On finding a specified band gap among crystals that contain phosphorus

This section searches 12 crystals that contain phosphorus for a band gap of 1.074 eV within 0.060 eV, calculating one candidate at a time with PBE in PySCF. The structures used here are those obtained earlier by relaxation with PBEsol. The mean atomic mass of each candidate is already known and is listed in the following table.

```
candidate	structure	mean atomic mass (u)
Sr3PN	Pm-3m	61.57
Al2In2AsP3	Amm2	56.43
VHgPb3P4	P-43m	110.78
Ga2AsP	P-4m2	61.34
In4As3P	P-43m	89.38
AlIn3B2Sb3P3	P31m	70.94
Mg3AsP	P3m1	35.76
Al2GaP3	P3m1	36.10
Nb2PC	P6_3/mmc	57.20
CdP4	P2_1/c	47.26
TaPO4	Cmmm	45.99
TaNb3As2P2	Cm	83.93
```

The selection relies on a trend found earlier for crystals that contain phosphorus: a higher mean atomic mass mostly accompanies a smaller band gap.

CdP4 is calculated first and gives 0.191 eV. Since the value is too low, the search moves to a lower mean atomic mass and takes Mg3AsP (35.76 u), which yields 1.098 eV. This is the crystal that was looked for, and the search stops here.